## Finding the pressure that gives Sr2TiO4 (I4/mmm) a chosen volume per atom

The question here is at which pressure the volume per atom of Sr2TiO4 (I4/mmm) reaches 13.00 Å³, within 0.03 Å³. I answered it with PBEsol calculations in Quantum ESPRESSO. The set of possible settings is 0, 2, 4 and 8 GPa, and no others can be run.

The first calculation is at 0 GPa. The result is 13.33 Å³. So far the result is too high. Since pressure lowers the volume per atom, the next setting should be 4 GPa. The run with 4 GPa gives 12.98 Å³. This result is within the tolerance of the target. The search ends here. Interpolation between the runs suggests that 13.00 Å³ is reached exactly at about 3.77 GPa.